Protocol: finding a chosen minimum optical phonon frequency within a set of crystals of space group I4/mmm that contain platinum

The task is to find, among 9 crystals of space group I4/mmm that contain platinum, one with a minimum optical phonon frequency of 65.15 cm⁻¹ ± 1.00 cm⁻¹. Candidates are calculated one after another with PET-OMAD-S in UPET 0.3.1.

Earlier calculations give the mean nearest-neighbour distance for every candidate, as the following table shows.

| candidate | mean nearest-neighbour distance (Å) |
|---|---|
| TaAl2Pt | 2.764 |
| Ta2PtRu | 2.786 |
| ZrPt2Si2 | 2.471 |
| Hf3Pt4 | 2.729 |
| V3Pt4 | 2.597 |
| Nb3Pt4 | 2.714 |
| HfPt2 | 2.767 |
| Ta3Pt4 | 2.708 |
| Al4Pt | 2.735 |

For crystals of space group I4/mmm that contain platinum, earlier results suggest that the mean nearest-neighbour distance and the minimum optical phonon frequency mostly rise together. Candidates with a larger mean nearest-neighbour distance are therefore expected to have a higher minimum optical phonon frequency.

1. The first run is for HfPt2 and gives 94.34 cm⁻¹.
2. Since the value is too high, the next crystal should have a smaller mean nearest-neighbour distance. The choice is V3Pt4, at 2.597 Å, and it yields 65.55 cm⁻¹.

With this the search is complete. This crystal meets the target of 65.15 cm⁻¹ within the tolerance.